The aim is to locate the isotropic strain for which KZnF3 (cubic perovskite) has a volume per atom of 14.56 Å³, accurate to 0.06 Å³, and unnamed-code calculations at the PBEsol level serve this purpose. Calculations are available only at 0, +0.6, +1.2, +1.8, +2.4 and +3 %, so the answer has to be drawn from these settings.

The search begins at +0.6 %, where the result is 13.55 Å³.

The result so far was too low, and since a stretched lattice has more volume per atom, the next run used +2.4 %, which gave 14.29 Å³.

Drawing a straight line through the last two points suggests roughly +3.06 %, so the run is made at the nearest setting, +3 %, which yields 14.54 Å³.

The result is therefore close enough to the target, and the search concluded after three runs.